I sought the strain along [0001] under uniaxial stress at which the Fermi velocity of Co2Ir (CdI2 type) comes to 3.08 ×10⁵ m/s with a tolerance of 0.01 ×10⁵ m/s, running LDA calculations in SIESTA at several settings. Calculations are available only at the following settings: -2.4, -1.2, 0, +1.2 and +2.4 %.

The first run, at 0 %, gives 3.12 ×10⁵ m/s. The result exceeds the target. To learn which way to proceed, I ran a second calculation at +2.4 %, with the result 3.04 ×10⁵ m/s. From the last two runs, a linear estimate puts the target at roughly +1.2 %. At +1.2 %, the nearest available setting, the result is 3.08 ×10⁵ m/s. That is close enough to 3.08 ×10⁵ m/s, and the search is complete.